Among 9 crystals of space group R3m, the search looks for one whose band gap comes to 4.276 eV, give or take 0.100 eV, calculating candidates one by one with mBJ in VASP. All values refer to crystal structures that were relaxed beforehand with r2SCAN.

The mean atomic mass of all candidates is already available and is shown below.

```
candidate  mean atomic mass (u)
Sc2In2BN5                 40.04
AlBiO3                    56.79
CsGeI3                   117.25
MgTe                      75.95
Mg2Zn5O7                  34.82
Si4SnC5                   29.11
MgSe                      51.64
MgS                       28.18
InCdAsS                   83.55
```

For crystals of space group R3m, previous calculations show that those with a higher mean atomic mass usually have a smaller band gap, and the search makes use of this trend.

To start with, InCdAsS is calculated and gives 1.196 eV. Being too low, the result points towards a lower mean atomic mass, so Si4SnC5 is tried next. Its mean atomic mass is 29.11 u, and it yields 1.556 eV. Since the value is below the target, the search moves to a crystal with a lower mean atomic mass, namely MgS (28.18 u), which gives 5.089 eV. The search closes here with nothing found. The results so far, read together with the rule that guided each choice, place the wanted mean atomic mass between 28.18 u and 29.11 u. No candidate left to try lies in that range, and the closest any result came was MgS's 5.089 eV.